For Al2Cu (antifluorite), the strain normal to the plane depends on the biaxial strain in the (001) plane. The aim is to find the setting that gives 2.684 % within a tolerance of 0.300 %, and PBE calculations in GPAW are used for this. It is assumed that runs are possible at -3, -1.5, +1.5 and +3 % and at no other settings.

The search is begun at -1.5 %, where 1.332 % is found. It is known that a crystal that is stretched in a plane usually gets thinner across it. With the current value too low, the setting is therefore moved to -3 %, and 2.816 % is obtained. The target of 2.684 % is thus met within the tolerance, and the search is complete after two runs. From interpolation between the runs, the setting for exactly 2.684 % is estimated to be about -2.87 %.